We want to find the share of Ta replaced by Hf at which the lattice parameter c of TaSi3C4 (P3m1) comes to 10.7110 Å, to within 0.0020 Å, and use PBE calculations in VASP for this purpose. It is worth keeping in mind that the runs are limited to a fixed set of settings, namely 0, 33.3, 66.7 and 100 %.

At 0 %, the starting point, the result is 10.6609 Å. Since the first run, made at the end of the range, gave a value that was too low, every setting that could raise it lies on the same side. We take 66.7 % next and find 10.6983 Å. The linear estimate from the last two runs is about 89 %. The nearest available setting is 100 %, and there the value is 10.7101 Å. With this value inside the tolerance, the search is complete after three runs.

The table below lists every run described above, in the order in which it was made.

```
share replaced (%)	c (Å)
0	10.6609
66.7	10.6983
100	10.7101
```